This search looks for the pressure that gives CsPbBr2Cl (P4/mmm) a lattice parameter a of 5.88 Å, with a tolerance of 0.01 Å. All runs use WC in SIESTA. Runs are available only at 0, 0.5, 1, 1.5 and 2 GPa.

The search starts at 0 GPa, which gives 5.91 Å. It is known that pressure usually shortens the lattice parameters. The value so far being too high, 1 GPa was chosen next and gave 5.84 Å. By a straight line through the two latest values, the target lies at about 0.43 GPa. At 0.5 GPa, the nearest setting, the result is 5.87 Å. The target of 5.88 Å is met within the tolerance, and the search is complete.